**Screening crystals of three elements by minimum direct gap**

Among 10 crystals of three elements, one with a minimum direct gap of 0.695 eV is sought, within 0.050 eV. The minimum direct gap comes from MS2 runs in GPAW 26.7.0, one candidate after the other. The crystal structures were relaxed beforehand with rev-vdW-DF2. Each candidate's mean atomic mass, known beforehand, is given below.

| candidate | structure | mean atomic mass (u) |
|---|---|---|
| GePbO2 | P4/nmm | 78.0 |
| GeSnSe2 | Pmc2_1 | 87.3 |
| Ga2PCl | P-6m2 | 51.5 |
| WMoO6 | Amm2 | 47.0 |
| MnPS3 | C2/m | 36.4 |
| GeBi4Te7 | P-3m1 | 150.1 |
| NiPS3 | C2/m | 37.2 |
| ZnGeO2 | P4/nmm | 42.5 |
| ZnSnO2 | P4mm | 54.0 |
| Sn2SeS3 | P3m1 | 68.8 |

Earlier results for crystals of three elements show that those with a higher mean atomic mass mostly have a smaller minimum direct gap. This guides the choice of candidate.

1. First: ZnSnO2. Result: 1.876 eV.
2. Above the target. GeBi4Te7 has a higher mean atomic mass, 150.1 u, and gives 0.424 eV.
3. That is too low, so the next candidate has a lower mean atomic mass: GeSnSe2, at 87.3 u. It gives 1.021 eV.

The search ends here without a match. Going by the results so far and the search rule, the wanted crystal should have a mean atomic mass between 87.3 u and 150.1 u. None of the untried candidates falls in that range. The closest result was that of GeBi4Te7, at 0.424 eV.